The question is which of 9 crystals of space group R-3m has a refractive index of 1.85, within 0.03. The refractive index is calculated with r2SCAN+D3(BJ)-ATM in the unnamed code, for one candidate at a time. Before these calculations, the structures were relaxed with r2SCAN.

For each candidate, the band gap is already known from earlier calculations. The following table gives these values.

| candidate | band gap (eV) |
|---|---|
| YCuO2 | 2.91 |
| InAgS2 | 1.42 |
| Ba3P2O8 | 5.93 |
| Ba3As2O8 | 5.15 |
| AgGaS2 | 1.24 |
| LaCuO2 | 2.73 |
| Ca3LiMgB3N6 | 2.62 |
| Ba3Ta2O8 | 5.22 |
| Sr3Ta2O8 | 4.88 |

For crystals of space group R-3m, a larger band gap mostly goes with a lower refractive index. The search uses this as a guide.

1. The search starts with Ba3P2O8. It gives 1.76.
2. This falls short of the target. The next crystal, Ba3Ta2O8, has a smaller band gap of 5.22 eV. Its result is 1.86.

This is the crystal that was looked for. The search ends here.